Finding the thickness of a film with (11-20) faces that gives ZnCdO2 (P3m1) a chosen band gap

We want the thickness of a film with (11-20) faces at which ZnCdO2 (P3m1) has a band gap of 2.463 eV. A deviation of up to 0.030 eV is acceptable. The calculations use PBEsol0 in the unnamed plane-wave code. Before these calculations, all structures had been relaxed with PBEsol. Only the settings 6.7, 10.1, 13.5 and 16.8 Å are open to us.

First run: at 6.7 Å, the result is 2.981 eV. The first run used an extreme setting. Its value is too high. Only settings on one side remain. The next run uses 10.1 Å. It gives 2.706 eV.

The last step helped but fell short. Going on to 13.5 Å gives 2.558 eV. We moved in the right direction, but too little. The next setting, 16.8 Å, goes further. The result is 2.461 eV. That result is close enough to the target of 2.463 eV. The search stops here.

The runs above are summarized in the table below. They appear in the order in which they were made.

| thickness (Å) | band gap (eV) |
|---|---|
| 6.7 | 2.981 |
| 10.1 | 2.706 |
| 13.5 | 2.558 |
| 16.8 | 2.461 |